Locating the biaxial strain in the (001) plane that yields a desired volume per atom for BaTiO3 (cubic perovskite)

At which biaxial strain in the (001) plane does the volume per atom of BaTiO3 (cubic perovskite) reach 12.944 Å³, within 0.020 Å³? We answer this with rigid-ion Morse calculations in LAMMPS 22 Jul 2025. Calculations are available only at 0, +1, +2 and +3 %.

The first run, at 0 %, gives 12.825 Å³. +2 % is chosen next because the value is too low and stretching a crystal usually gives it more volume. This run gives 13.057 Å³. From a straight line through the last two runs, the target lies near +1.0 %. Running at the nearest setting, +1 %, yields 12.937 Å³. This lies within the tolerance, and the search ends after three runs.

Below, the runs appear in the order in which they were made.

```
strain (%)  volume per atom (Å³)
0                         12.825
2                         13.057
1                         12.937
```